Which of 11 crystals that contain cadmium has a transverse speed of sound of 2.662 km/s, within 0.050 km/s? The transverse speed of sound is calculated for one candidate at a time. The calculations use PBEsol in Quantum ESPRESSO. Each candidate comes with a known mean atomic mass. The values are listed here.

```
candidate   structure  mean atomic mass (u)
CdGeN2            R3m                 53.26
Cd2SeS          P-4m2                 83.96
CdHgTeSe         Pmm2                129.89
BeCdSeS           R3m                 58.11
Cd4Se3S         P-43m                 89.83
Zn2CdBr4F2     I4/mmm                 66.75
CdPdF6            R-3                 41.60
Sc2CdO4           R3m                 38.05
Cd2HgTe3         P3m1                134.70
CdZnS2            R3m                 60.48
SrCd2As2        P-3m1                 92.46
```

For crystals that contain cadmium, earlier results link two properties. When the mean atomic mass is higher, the transverse speed of sound is mostly lower. The search follows this trend.

SrCd2As2 is calculated first. The result is 2.216 km/s.

Too low. The next candidate needs a lower mean atomic mass. That is CdZnS2, at 60.48 u. Its result is 2.264 km/s.

The result is below the target. A crystal with a lower mean atomic mass is needed. Sc2CdO4 has a mean atomic mass of 38.05 u, and it gives 2.670 km/s.

The value lies within the tolerance. The crystal we wanted has been found.